# The biaxial strain in the (001) plane that gives K2PtBr4 (P4/mmm) a chosen density

The aim is to find the biaxial strain in the (001) plane at which the density of K2PtBr4 (P4/mmm) reaches 4.123 g/cm³, within 0.010 g/cm³. Calculations with PET-MAD-S 1.6 in UPET answer this. The set of possible settings was limited to -2, -1, 0, +1 and +2 %.

We begin at 0 %. The result is 4.181 g/cm³. The result so far is too high. It is known that stretching a crystal usually lowers its density. The next run therefore uses +2 %. It gives 4.066 g/cm³. By a linear estimate, the target lies at roughly +1.0 %. The run is made at +1 %, the nearest available setting. It returns 4.119 g/cm³. The tolerance is met, and the search stops after three runs.